Our task concerns AlSb (wurtzite). We look for the share of Al replaced by Ga at which its lattice parameter c is 7.1488 Å, within 0.0030 Å. The calculations use MACE-MPA-0 and run in MACE. Only the following settings can be chosen for a run: 0, 25, 50, 75 and 100 %.

We begin at 25 %. The first run gives 7.1533 Å. The target is lower than this. With only one run, the direction is unknown. So we also calculate at 50 %, which yields 7.1404 Å. The settings 25 % and 50 % are neighbours. The target of 7.1488 Å lies between their results. Neither result is within the tolerance, though. The closer one is 25 %, with 7.1533 Å. A straight line between the two results reaches the target at about 34 %.